**Tuning GeBi2Te2S2 (I-4m2) to a set mean nearest-neighbour distance through the pressure**

For GeBi2Te2S2 (I-4m2), the pressure is changed until the mean nearest-neighbour distance comes to 2.74 Å, within 0.01 Å. Method: PBE. Program: CP2K. Runs are available only at 0, 2, 4 and 8 GPa.

Run 1 at 0 GPa gives 2.86 Å. So far the value is too high. The search moves to 2 GPa because pressure usually brings the atoms closer together. Result: 2.82 Å. The last step went the right way, but not far enough. The next run is at 4 GPa, further on. It gives 2.79 Å. A straight line through the two latest runs meets the target at about 7.3 GPa. At 8 GPa, the nearest setting, the run gives 2.74 Å. This is within the tolerance. The search ends.

All runs are listed below in the order in which they were made.

```
pressure (GPa),mean nearest-neighbour distance (Å)
0,2.86
2,2.82
4,2.79
8,2.74
```